Among 13 crystals of space group Cmmm, we look for one with a density of 4.968 g/cm³, within 0.200 g/cm³, calculating the density with LAK in VASP 6.6.1 for one candidate at a time.

The mean atomic mass of each candidate is already available, as the following table shows.

<table>
<tr><th>candidate</th><th>mean atomic mass (u)</th></tr>
<tr><td>TiGeSe4</td><td>72.73</td></tr>
<tr><td>TaNb</td><td>136.93</td></tr>
<tr><td>ZrSiO4</td><td>30.55</td></tr>
<tr><td>LiZr2InNi</td><td>72.58</td></tr>
<tr><td>TaAl3</td><td>65.47</td></tr>
<tr><td>YNiSi3</td><td>46.37</td></tr>
<tr><td>TiAl3</td><td>32.20</td></tr>
<tr><td>HfSiO4</td><td>45.10</td></tr>
<tr><td>YNiGe3</td><td>73.10</td></tr>
<tr><td>TiSiO4</td><td>23.32</td></tr>
<tr><td>AgMo</td><td>101.91</td></tr>
<tr><td>Al4Ni3Ag</td><td>48.98</td></tr>
<tr><td>WMoSi2Ge2</td><td>80.20</td></tr>
</table>

Among crystals of space group Cmmm, a higher mean atomic mass has mostly gone together with a higher density in earlier results. This trend guides which candidate we try next.

For HfSiO4, the first candidate, we obtain 7.340 g/cm³. Being above the target, this calls for a candidate with a lower mean atomic mass. TiSiO4, at 23.32 u, gives 4.188 g/cm³. Drawing a straight line through the last two points, we expect the target at a mean atomic mass of roughly 28.71 u. ZrSiO4, at 30.55 u, is the nearest of those remaining and gives 4.853 g/cm³. This is close enough to 4.968 g/cm³ to satisfy the tolerance, and we take this crystal as the result.